**Screening crystals of four elements by their maximum zone-centre phonon frequency without LO shift**

Which of 11 crystals of four elements has a maximum zone-centre phonon frequency without LO shift of 723 cm⁻¹, within 20 cm⁻¹? To find out, the maximum zone-centre phonon frequency without LO shift is calculated for one candidate at a time with SevenNet-0 in SevenNet 0.13.0.

From earlier calculations, we know the volume per atom of each candidate. The values are collected in the table below.

| candidate | structure | volume per atom (Å³) |
|---|---|---|
| LaYIn2O6 | P4/mmm | 14.317 |
| InNi2AuBi | P3m1 | 18.865 |
| Ga5SbP2N2 | R3m | 18.876 |
| Nb4BCO2 | P-3m1 | 11.834 |
| CaInAsO | P6_3mc | 22.178 |
| Ag2Au2SeO | Amm2 | 21.554 |
| Y3Ga2Ir2Sb2 | C2/m | 21.428 |
| Mg2ScTaO6 | Pmm2 | 15.232 |
| SrCaNF | R3m | 17.701 |
| Lu2YAlO6 | I4/m | 12.134 |
| CaNb2Sn3O9 | P-3m1 | 15.650 |

Earlier results for crystals of four elements show that those with a larger volume per atom mostly have a lower maximum zone-centre phonon frequency without LO shift. This trend guides the choice of which candidate to try next.

Taking CaInAsO first, we obtain 414 cm⁻¹.

The result falls short of the target. We therefore choose SrCaNF, with its smaller volume per atom of 17.701 Å³, and the calculation gives 419 cm⁻¹.

That result is too low, so a crystal with a smaller volume per atom comes next: Lu2YAlO6, whose volume per atom is 12.134 Å³. It gives 826 cm⁻¹.

A straight line through the last two results puts the target at a volume per atom of about 13.543 Å³. Of the candidates left, LaYIn2O6 comes nearest, at 14.317 Å³, and it gives 734 cm⁻¹.

Because this result meets the target of 723 cm⁻¹ within the tolerance, this crystal is the one the search was after.